**Elastic constant C44 across crystals of space group I4mm: looking for a match to the target**

The goal here is to find, among 11 crystals of space group I4mm, one with an elastic constant C44 of 185.26 GPa, within 5.00 GPa. Candidates were calculated one after another with PBE in VASP 6.6.1.

The volume per atom of each candidate is known from earlier calculations and listed below.

```
candidate  volume per atom (Å³)
ScAlGaN3                 10.056
Ca4BiSbO                 26.607
CoNiCu                   11.253
La4BiSb                  33.657
MoSiGe                   14.480
AlWBi                    18.937
Nb3ZnNi                  15.976
Ca4BiAsO                 25.357
YSc2In2N5                12.866
MnFeNi                   11.087
SrZnSi3                  19.639
```

For crystals of space group I4mm, previous calculations suggest a simple rule: where the volume per atom is larger, the elastic constant C44 is mostly lower. The next candidate is picked accordingly.

A first calculation for YSc2In2N5 yields an elastic constant C44 of 118.93 GPa.

That is too low, so a crystal with a smaller volume per atom comes next: ScAlGaN3, with a volume per atom of 10.056 Å³. It gives 187.54 GPa.

This crystal is the one we were looking for, so the search stops here.